Density across crystals of space group P4_2/mnm: finding a suitable candidate

Using PBEsol in ABINIT, we calculate the density of 8 crystals of space group P4_2/mnm one by one until we find a value within 0.3 g/cm³ of 4.2 g/cm³. For each candidate the mean atomic mass is known in advance. The values are as follows.

```
candidate  mean atomic mass (u)
SiO2                         20
BeO                          13
HfO2                         70
TcO2                         43
TiO2                         27
WO2                          72
Ta                          181
GeO2                         35
```

Among crystals of space group P4_2/mnm, a higher mean atomic mass has mostly gone with a higher density in earlier results, and this guides which candidate to try next. The first candidate is WO2, and its density comes out at 11.0 g/cm³. Since the value is too high, the next choice is BeO, whose mean atomic mass of 13 u is lower. It yields 2.9 g/cm³. According to a straight line through the two most recent results, the target corresponds to a mean atomic mass of about 22 u. The candidate closest to this value is SiO2, with 20 u, and it produces 4.3 g/cm³. This crystal meets the target of 4.2 g/cm³ within the tolerance, so it is the one we were looking for, found after three runs.